We sought the share of Ga replaced by Al at which the band gap of GaAs (zinc blende) reaches 1.746 eV, within 0.050 eV. The band gap was calculated with SCAN in VASP. Only 0, 25, 50, 75 and 100 % are available as settings for the runs.

The first run, at 75 %, gives 1.390 eV. Since the result is too low, we tried 100 % to see the trend. It gives 1.746 eV. This lies within the tolerance, which ends the search after two runs.